Starting from 10 crystals of space group Pm-3m that contain carbon, candidates were calculated one by one with MACE-MPA-0 in MACE to find one with a mean nearest-neighbour distance of 2.33 Å, within 0.01 Å. Known values of mean atomic mass for the candidates are listed below.

| candidate | mean atomic mass (u) |
|---|---|
| Zr3TaC4 | 62.8 |
| AlCo3C | 43.2 |
| Hf4CN3 | 96.0 |
| Ta4Si3C | 102.5 |
| ZrHf3C4 | 84.3 |
| Ti3TaC4 | 46.6 |
| InFe3C | 58.9 |
| Ni3PbC | 79.1 |
| TaMo3C4 | 64.6 |
| Ti4C3N | 30.2 |

Earlier results for crystals of space group Pm-3m that contain carbon showed that those with a higher mean atomic mass mostly had a larger mean nearest-neighbour distance. This guided the choice of candidates.

1. TaMo3C4 was taken as the first candidate. Its mean nearest-neighbour distance was 2.20 Å.
2. Since the value was too low, ZrHf3C4 was calculated next, as its mean atomic mass of 84.3 u was higher. The result was 2.34 Å.

This crystal satisfied the target within the tolerance, and no further candidates were checked.